### Tuning the density of Fe7Co (C2/m) by strain along [001] under uniaxial stress

The question is which strain along [001] under uniaxial stress gives Fe7Co (C2/m) a density of 8.082 g/cm³, within 0.010 g/cm³. It was answered by calculations with EAM in LAMMPS 22 Jul 2025. Bear in mind that we can only look at -1.5, 0, +1.5 and +3 %, since those are the settings for which runs can be done here.

A first calculation at 0 % yields 8.017 g/cm³.

The value so far is too low. Since stretching a crystal usually lowers its density, the next setting to try is -1.5 %, which gives 8.086 g/cm³. This is within the tolerance of the target, so the search stops here after two runs.